For WMoTe4 (Pmmn), which strain along [001] under uniaxial stress gives a uniaxial stress of -1.35 GPa? A result within 0.20 GPa counts. We find out with rVV10 in the unnamed plane-wave code. Only a fixed set of settings can be run: -1.5, -0.75, +0.75 and +1.5 %.

The first try is at -0.75 %, and it gives -0.83 GPa.

The last value was too high. Since more stretching needs more tensile stress, the right move is toward -1.5 %. The result there is -1.70 GPa. Here the search ends without a match. Between the neighbouring settings -1.5 % and -0.75 %, the results bracket -1.35 GPa. Neither is close enough. The closer one is -1.5 %, at -1.70 GPa. A straight-line estimate puts the target at roughly -1.20 %.